Runs with r2SCAN in VASP 6.6.1 are used to find the biaxial strain in the (11-20) plane at which the volume per atom of InGaZnO4 (R3m) equals 11.435 Å³ within 0.030 Å³. Calculations are available only at the following settings: -3, -1.5, 0, +1.5 and +3 %.

A first calculation at 0 % yields 11.725 Å³.

So far the result is too high. It is known that stretching a crystal usually gives it more volume. The search therefore continues with -3 % and obtains 11.415 Å³.

With this value inside the tolerance, no further runs are needed.

The runs, interpolated, give about -2.81 % as the setting for exactly 11.435 Å³.